I sought, among 9 crystals of three elements, a crystal with a density of 5.500 g/cm³ within 0.200 g/cm³. The density was computed with PBE in Quantum ESPRESSO 7.5, one candidate at a time. For each candidate the mean atomic mass is already known. It is listed in the following table.

| candidate | mean atomic mass (u) |
|---|---|
| TaVO5 (Pmn2_1) | 44.56 |
| Zn4TeS3 (P-43m) | 60.66 |
| MnNiP (P-62m) | 48.20 |
| Li2HCl (P4/mmm) | 12.58 |
| LaTaO4 (Cmmm) | 63.98 |
| Al3As2P (I-4m2) | 43.63 |
| AlCuPt2 (P3m1) | 120.17 |
| LiCoO2 (P4/mmm) | 24.47 |
| NbCrSi (P-62m) | 57.66 |

Earlier results for crystals of three elements show that those with a higher mean atomic mass mostly have a higher density. I use this to guide the choice of the next candidate.

A first calculation, for Al3As2P, gives 3.203 g/cm³. Too low. The next choice is therefore LaTaO4, with a higher mean atomic mass of 63.98 u. Its result is 7.094 g/cm³. A straight line through the last two results puts the target at a mean atomic mass of about 55.64 u. Of the remaining candidates, NbCrSi comes nearest, at 57.66 u, and it gives 6.812 g/cm³. As the value is too high, I went on to TaVO5, whose mean atomic mass of 44.56 u is lower. The calculation gives 5.587 g/cm³. That matches the target of 5.500 g/cm³, and the search among the crystals is complete.